# Volume per atom of Zr (fcc) as a function of share of Zr replaced by Al

Calculations with PET-MAD-S 1.6 in UPET 0.3.1 are used to determine the share of Zr replaced by Al at which Zr (fcc) has a volume per atom of 17.39 Å³, within 0.40 Å³. Calculations are available only at 0, 25, 50, 75 and 100 %, so the question can be answered only for these settings.

The search begins at 25 %, where the result is 21.22 Å³. A second run at 50 % serves to find the direction, as the first value is too high. This run yields 19.21 Å³. A linear estimate based on the last two results gives about 73 %. At 75 %, the nearest available setting, the value is 17.18 Å³. With this value inside the tolerance, no further runs are needed.